Among 9 crystals that contain cobalt, a crystal is sought whose Fermi velocity lies within 0.1 ×10⁵ m/s of 3.7 ×10⁵ m/s. The Fermi velocity is obtained candidate by candidate from PBEsol calculations in VASP 6.6.1. The candidates and their volumes per atom, as known from earlier calculations, are summarised below.

\begin{tabular}{lr}
\hline
candidate & volume per atom (Å³) \\
\hline
CoNi2Cu (R3m) & 10.592 \\
MnCo2 (CdI2 type) & 9.981 \\
CoCuAg (P3m1) & 12.967 \\
AlCo3 (Fm-3m) & 10.943 \\
AlCoRh (Pmmm) & 15.508 \\
CoW2 (fluorite) & 15.449 \\
Co3Cu (P-6m2) & 10.577 \\
Co3Pd (P-6m2) & 11.590 \\
Fe2CoNi (I-4m2) & 10.814 \\
\hline
\end{tabular}

Among crystals that contain cobalt, earlier results indicate that a larger volume per atom mostly goes with a higher Fermi velocity. The selection of candidates is guided accordingly. The first candidate is CoNi2Cu, whose Fermi velocity comes out as 3.0 ×10⁵ m/s. Because the result is too low, a candidate with a larger volume per atom followed, namely CoCuAg with 12.967 Å³. The calculated value is 3.7 ×10⁵ m/s. The result matches the target of 3.7 ×10⁵ m/s, so this is the crystal that was looked for.